This part asks at which biaxial strain in the (0001) plane the in-plane stress of C (P6_3/mmc) comes to -6.88 GPa, with a tolerance of 1.00 GPa. To answer this, calculations were run with r2SCAN+rVV10 in VASP. Only a fixed set of settings is available for the runs, namely -1, -0.5, +0.5 and +1 %.

A first run is made at -1 %, and it gives -13.66 GPa. The current result is too low. From physics it is known that more stretching needs more tensile stress. Following this, the next run used +0.5 % and gave 6.34 GPa. From the last two runs, a straight line would reach the target near -0.49 %. Since the nearest available setting is -0.5 %, the next run uses it and gives -6.66 GPa. This result is close enough to the target of -6.88 GPa, and the search stops after three runs.